# Selection of a crystal from crystals that contain molybdenum by its formation energy

Target: a formation energy of −0.303 eV/atom, within 0.040 eV/atom. Candidates: 14 crystals that contain molybdenum. Each is calculated in turn with rev-vdW-DF2 in Quantum ESPRESSO 7.5. Earlier calculations give the mean nearest-neighbour distance for every candidate. The table lists them.

| candidate | mean nearest-neighbour distance (Å) |
|---|---|
| HfMoTe2S2 (P3m1) | 2.60 |
| MoSnSe4 (P-6m2) | 2.66 |
| MoSnSe4 (P2/m) | 2.58 |
| WMoTe4 (Pmmn) | 2.74 |
| HfMo3S8 (P-6m2) | 2.45 |
| ReMoSn2S8 (P3m1) | 2.51 |
| Mo4TeSe5S2 (P3m1) | 2.53 |
| MoSbS3 (P3m1) | 2.50 |
| TaMoSeS3 (P3m1) | 2.46 |
| WMoSe2S2 (P-6m2) | 2.48 |
| TaNbMo2 (P4/mmm) | 2.78 |
| PtMoTe3Se (P3m1) | 2.68 |
| Re2Mo2Se7S (P3m1) | 2.51 |
| MoBiI (P-6m2) | 2.85 |

Guide for the search: earlier results for crystals that contain molybdenum. In these, the formation energy is mostly higher where the mean nearest-neighbour distance is larger.

1. WMoSe2S2 is calculated first. It gives −0.813 eV/atom.
2. Too low. The next pick is MoSnSe4 (P-6m2), whose mean nearest-neighbour distance is larger, at 2.66 Å. It gives −0.290 eV/atom.

This crystal matches the target of −0.303 eV/atom. The search is complete after two runs.